## Finding the pressure that gives SrCl2 (fluorite) the wanted mean nearest-neighbour distance

Here's a search for the pressure at which SrCl2 (fluorite) has a mean nearest-neighbour distance of 2.9532 Å (tolerance 0.0020 Å). All runs are PET-OMAD-S, done in UPET 0.3.1. We can only run at 0, 0.5, 1 and 1.5 GPa, which means the closest match among those is the best we can report.

I started at 0 GPa and got 2.9911 Å. The current value is too high, and pressure usually brings the atoms closer together. That makes 0.5 GPa the sensible next step. It gave 2.9776 Å. Going by a straight line through the previous two points, the target should be near 1.40 GPa. At 1.5 GPa, the nearest setting on offer, the result is 2.9539 Å. That sits within the tolerance of the target, so no further runs are needed. Total: three runs.